At which biaxial strain in the (001) plane does the in-plane stress of SiO2 (C222_1) reach 0.6 GPa, to within 0.1 GPa? We answer this with r2SCAN calculations in GPAW. The set of possible settings is limited to -2, -1, +1 and +2 %.

We start at -1 % and obtain -0.7 GPa. Because more stretching needs more tensile stress, a value that is too low calls for +2 % next. This run gives 1.3 GPa. A straight line through the two latest results hits the target at about +0.9 %. The closest setting is +1 %, with a result of 0.6 GPa. The result lies within the tolerance, and the search is done after three runs.